Goal: a volume per atom of 11.53 Å³ for GaN (zinc blende), within 0.03 Å³, by choice of biaxial strain in the plane normal to [111]. The runs are done with PBEsol in the unnamed code. The choice of settings is limited to -2.5, -2.08, -1.25, -0.83, 0, +0.42, +0.83, +1.25, +1.67, +2.08 and +2.5 %.

We start at 0 % and obtain 11.38 Å³. It is known that stretching a crystal usually gives it more volume. The value so far is too low, so the next run uses +0.83 %, with a result of 11.52 Å³. The run at +0.83 % gives 11.52 Å³ and meets the target. In total the search needed two runs.